The aim here is to find the strain along [100] under uniaxial stress at which the uniaxial stress of CuO (P4_2/mmc) reaches 3.18 GPa within 0.30 GPa, using PBEsol calculations in SIESTA 5.4.2. Runs are available at -2, -1, +1 and +2 % and at no other settings, which means the setting in question can only be one of these.

The search begins at +1 %, where the result is 1.30 GPa.

It is known that more stretching needs more tensile stress. With the current value too low, this pointed the search toward +2 %, and the run there gave 3.04 GPa. Since the value is within the tolerance, the search ends at this run, having used two runs in total.